We asked at which thickness of a film with (010) faces the mean nearest-neighbour distance of RuSb2 (Pnnm) reaches 2.5816 Å, to within 0.0020 Å, and answered this with PET-MAD-S 1.6 calculations in UPET. Only the settings 6.7, 10, 13.3 and 16.7 Å are accessible in these calculations.

We started at 16.7 Å, which gives 2.6190 Å. Because the first run was made at an extreme setting and its value came out too high, the search can move in one direction only. With 10 Å, the result is 2.5949 Å.

The value approached the target without reaching it, so the next run is further along, at 6.7 Å. This yields 2.5818 Å. With this, the target of 2.5816 Å is met within the tolerance, and the search is finished after three runs.

Each run mentioned in the text appears in the table below, arranged in the order of calculation.

```json
[
  {"thickness (Å)": 16.7, "mean nearest-neighbour distance (Å)": 2.6190},
  {"thickness (Å)": 10, "mean nearest-neighbour distance (Å)": 2.5949},
  {"thickness (Å)": 6.7, "mean nearest-neighbour distance (Å)": 2.5818}
]
```